For InAlN2 (P3m1), the goal is a volume per atom of 12.504 Å³ within 0.006 Å³, and LDA calculations in Quantum ESPRESSO 7.5 are used to find the strain along [0001] under uniaxial stress that achieves it. Because the runs could be performed only at -1, -0.5, 0, +0.5 and +1 %, the search for the wanted value is restricted to these settings.

The first run, at 0 %, gives 12.531 Å³. The value so far was too high. Because stretching a crystal usually gives it more volume, the next run used -1 %, which gave 12.473 Å³. From the last two runs, a linear estimate puts the target at roughly -0.47 %. At -0.5 %, the closest setting available, the result is 12.502 Å³. The result falls within the tolerance, which ends the search after three runs.